Among 8 crystals that contain indium, one is sought whose shear modulus lies within 0.90 GPa of 9.84 GPa. Each candidate is calculated in turn with PET-MAD-S 1.6+D3(BJ) in UPET 0.3.1. The table below lists the mean nearest-neighbour distance of each candidate, taken from earlier calculations.

\begin{tabular}{lrr}
\hline
candidate & structure & mean nearest-neighbour distance (Å) \\
\hline
In2Te5 & Cmc2\_1 & 2.8156 \\
In4SeS3 & P3m1 & 2.5522 \\
Ga6In6Sb9As2P & P1 & 2.5731 \\
GaInAs2 & P-4m2 & 2.5058 \\
Al2In2BAs5 & Cm & 2.3390 \\
In5As3P2 & R3m & 2.5772 \\
Ga3In3Sb2As2P2 & Pmn2\_1 & 2.4956 \\
AlGa2In3N6 & Cm & 1.9885 \\
\hline
\end{tabular}

The choice is guided by earlier results for crystals that contain indium: in most of them, a larger mean nearest-neighbour distance is accompanied by a lower shear modulus. The search starts with Ga3In3Sb2As2P2, which gives 30.94 GPa. Since the value lies above the target, In2Te5 is chosen for its larger mean nearest-neighbour distance of 2.8156 Å. Its result is 9.54 GPa. That identifies the crystal in question, and the search stops here.